The search covers 11 crystals that contain indium. The goal is a shear modulus of 63.72 GPa within 2.00 GPa, calculated for each candidate in turn with PET-OMAD-S in UPET.

For each candidate we already know the volume per atom from previous calculations, as the table shows.

<table>
<tr><th>candidate</th><th>structure</th><th>volume per atom (Å³)</th></tr>
<tr><td>InBPN</td><td>P3m1</td><td>13.75</td></tr>
<tr><td>AlIn2Sb2N</td><td>I-4m2</td><td>25.24</td></tr>
<tr><td>InBSbP</td><td>R3m</td><td>21.44</td></tr>
<tr><td>ScAlIn2N4</td><td>R-3m</td><td>11.13</td></tr>
<tr><td>AlGa3InAs5</td><td>Cm</td><td>23.79</td></tr>
<tr><td>In2CuAsTe2</td><td>I-4m2</td><td>29.25</td></tr>
<tr><td>ScInSi2O7</td><td>C2</td><td>11.78</td></tr>
<tr><td>InAu2Pd</td><td>P3m1</td><td>17.55</td></tr>
<tr><td>LiYInP2</td><td>Pmmm</td><td>18.61</td></tr>
<tr><td>InAgTeSe</td><td>P1</td><td>23.92</td></tr>
<tr><td>InBAs2</td><td>R3m</td><td>20.35</td></tr>
</table>

For crystals that contain indium, previous calculations show that volume per atom and shear modulus mostly move in opposite directions. A larger volume per atom thus points to a lower shear modulus, and we choose accordingly.

The first candidate is InAgTeSe, and its shear modulus comes out as 23.94 GPa.

Since the value falls short of the target, InBPN comes next, with a smaller volume per atom of 13.75 Å³. It gives 65.22 GPa.

The value is close enough to 63.72 GPa, so this crystal is the answer.